Goal: one of 14 crystals that contain arsenic with a Young's modulus of 108.06 GPa, within 2.00 GPa. Candidates are calculated singly with MACE-MPA-0+D3(BJ) in MACE. From earlier calculations I already have the formation energy for every candidate:

| candidate | formation energy (eV/atom) |
|---|---|
| Ga5AsP4 (Cm) | -0.395 |
| AlGaIn2Sb3As (Pm) | -0.098 |
| InAs (zinc blende) | -0.182 |
| GaIn4SbAs4 (Imm2) | -0.169 |
| AlGa2In3As3P3 (P31c) | -0.237 |
| Ga2In3As3P2 (R3m) | -0.211 |
| In7As2P3N2 (Cm) | -0.061 |
| Ba6Na2BiAsO12 (R-3) | -2.365 |
| Al3SbAs2 (Pm) | -0.290 |
| Al2AsCNO (R-3m) | -0.760 |
| Al3In2As4P (Imm2) | -0.326 |
| AlGa2As3 (P3m1) | -0.356 |
| Al2GaAs2P (Cm) | -0.437 |
| Ca3Ag3As2P (P-62m) | -0.810 |

For crystals that contain arsenic, earlier results link a higher formation energy to a lower value of Young's modulus in most cases. I pick candidates with this in mind.

1. First I calculate Al3In2As4P and get 79.16 GPa.
2. Since this falls short, the next candidate should have a lower formation energy. I choose Ca3Ag3As2P, at -0.810 eV/atom, and get 106.99 GPa.

This is the crystal I was looking for, so the search ends here.